**Finding a crystal with a given effective hole mass among crystals that contain aluminium**

The question was which of 11 crystals that contain aluminium has an effective hole mass of 0.629 mₑ, within 0.020 mₑ. The effective hole mass was calculated with LDA in GPAW, for one candidate at a time. Before these calculations, the structures were relaxed with PBE.

Listed below is the band gap of each candidate, taken from earlier calculations.

```
candidate   structure  band gap (eV)
Al4PN3             Pm            0.5
Al5GaAs3P3       P31m            1.2
Al2Ga2AsP3         Cm            1.1
Al2InAs2P        Imm2            0.9
YScAl2O6        P-3m1            3.7
AlBSbAs           R3m            0.7
AlCuS2          I-42d            1.5
MgAlInS4         Imma            1.5
AlGaInP3         Imm2            1.2
Al4GaAsP4          Cm            1.4
AlAgSe2         I-42d            0.9
```

The candidates were chosen with the help of earlier results for crystals that contain aluminium, in which a larger band gap mostly goes together with a larger effective hole mass.

The first calculation was done for Al2Ga2AsP3 and gave an effective hole mass of 0.274 mₑ.

Too low, so the search moved to a larger band gap, choosing AlCuS2 at 1.5 eV. It gave 0.625 mₑ.

With this value the target of 0.629 mₑ is reached within the tolerance, and this crystal was taken as the answer after two runs.